# Dependence of the formation energy of AlGaIn4As6 (Cm) on share of As replaced by P, with a search for a set value

For AlGaIn4As6 (Cm), the share of As replaced by P is sought at which the formation energy comes to -0.285 eV/atom, with a tolerance of 0.002 eV/atom. Each run uses PBE as implemented in CP2K 2026.2. The available runs are restricted to the settings 0, 16.7, 66.7, 83.3 and 100 %.

The initial run is made at 16.7 % and gives -0.271 eV/atom.

The value is too high, but one run alone does not indicate the direction of change, so a second run follows at 66.7 %, giving -0.285 eV/atom. With this result the target of -0.285 eV/atom is met within the tolerance, and the search ends.